The question is at what share of Ag replaced by Ga the density of LiMg2Ag (Heusler) equals 3.44 g/cm³, give or take 0.04 g/cm³. Each run is a PBE calculation in GPAW. Only a fixed set of settings can be run here: 0, 25, 50, 75 and 100 %.

The search begins at 0 %, with a result of 3.65 g/cm³. We started at the end of the range, and the result came out too high. That leaves settings on one side only. Next is 50 %, which gives 3.23 g/cm³.

The linear estimate from the last two runs is about 25 %. The closest available setting is 25 %, and it gives 3.43 g/cm³. This meets the target, and we stop.